### A target change in volume per atom among palladium-doped crystals that contain copper

Which of 9 palladium-doped crystals that contain copper has a change in volume per atom of 1.055 %, within 0.060 %? Candidates are calculated one at a time, using EAM in LAMMPS 22 Jul 2025.

Known values of the distance to the site's neighbours, from earlier calculations, are as follows:

```
candidate  crystal structure                                                               defect  mean distance to neighbours (Å)
Al6CuAg                 Pmmm                                           Pd-doped, cell of 32 atoms                           2.8270
Cu3Au             Cu3Au type                                           Pd-doped, cell of 32 atoms                           2.6413
CuPt                    R-3m                                           Pd-doped, cell of 32 atoms                           2.6369
CoCu               NiAs type                                           Pd-doped, cell of 36 atoms                           2.5561
Cu                       fcc                                           Pd-doped, cell of 27 atoms                           2.5829
NiCu                  P4/mmm                                           Pd-doped, cell of 32 atoms                           2.5675
Cu3Pt             Cu3Au type                                           Pd-doped, cell of 32 atoms                           2.5707
CuPt7                  Fm-3m                                           Pd-doped, cell of 32 atoms                           2.7401
CuAu3                 P4/mmm  Pd-doped, +1.5% biaxial strain in the (001) plane, cell of 32 atoms                           2.8140
```

The choice is guided by earlier results for palladium-doped crystals that contain copper. There, a larger distance to the site's neighbours usually means a smaller change in volume per atom.

The search starts with Pd-doped Al6CuAg. The result is 0.337 %.

This undershoots. The search turns to Pd-doped CuPt7, whose distance to the site's neighbours is smaller at 2.7401 Å. The result is −0.061 %.

Pd-doped CuPt7 breaks the rule of thumb. Its result lies further from the target. So the distance to the site's neighbours is not all that counts. Since the value lies below the target, we choose a smaller distance to the site's neighbours and calculate Pd-doped NiCu (2.5675 Å), which gives 1.152 %.

Linear estimate for the distance to the site's neighbours: about 2.5813 Å. Nearest remaining candidate: Pd-doped Cu, at 2.5829 Å. Result: 1.082 %.

This is the crystal sought. The search ends.